### MgS (rock salt): reaching a target Debye temperature by varying the strain along [001] under uniaxial stress

The Debye temperature of MgS (rock salt) depends on the strain along [001] under uniaxial stress. We look for the strain along [001] under uniaxial stress that gives 565.63 K, within 0.70 K. For this we run PBEsol calculations in Quantum ESPRESSO 7.5. The calculations can be done only at 0, +1, +2 and +3 %.

We begin with 0 %. This gives 574.26 K. The first run used the setting at one end of the range, and its result was too high. Only settings on one side of it are left. The next run uses +1 %. It gives 569.84 K. A straight line through the last two runs reaches the target at about +2.0 %. The nearest available setting is +2 %. It gives 565.17 K. This value is close enough to the target. No further runs are needed.